Candidates from a set of 9 crystals of space group P-4m2 that contain carbon are calculated one at a time with PET-OMat-S in UPET, until one shows a transverse speed of sound of 1.837 km/s within 0.200 km/s.

Each candidate's mean atomic mass, known in advance, appears in the table below.

| candidate | mean atomic mass (u) |
|---|---|
| SiC3 | 16.03 |
| SnC3 | 38.69 |
| GeC3 | 27.17 |
| GePb4C3 | 117.18 |
| TiSi3C4 | 22.52 |
| Si4GeC3 | 27.63 |
| Sc2Pd3Ru3C2 | 73.64 |
| Si7C | 26.08 |
| Sc2Fe3Ru3C2 | 58.47 |

Among crystals of space group P-4m2 that contain carbon, a higher mean atomic mass mostly goes with a lower transverse speed of sound in earlier results. We use this trend to choose the next candidate. A first calculation for TiSi3C4 gives 5.037 km/s. To bring the value down, we select Sc2Pd3Ru3C2, whose mean atomic mass of 73.64 u is higher, and obtain 2.415 km/s. Being above the target, this points to a crystal with a higher mean atomic mass, and GePb4C3, at 117.18 u, yields 1.862 km/s. This crystal meets the requirement, and no further candidates need checking.